### Finding the pressure that gives Ba2N (R-3m) the wanted basal-plane Drude plasma energy

I need the pressure at which Ba2N (R-3m) has a basal-plane Drude plasma energy of 2.61 eV, with a tolerance of 0.01 eV. To find it I ran PBE calculations in VASP at several settings. For this check, calculations are possible at 0, 0.5, 1 and 2 GPa only, and I cannot add intermediate settings.

Starting point: 0 GPa, with a result of 2.48 eV. I began at one end of the available settings. The value was too low, so the only settings left to try were on one side, and I continued with 0.5 GPa. It gave 2.51 eV.

A straight line through the last two runs reaches the target at about 2.17 GPa. The nearest available setting is 2 GPa, which gives 2.60 eV. That is within tolerance, so I stopped there.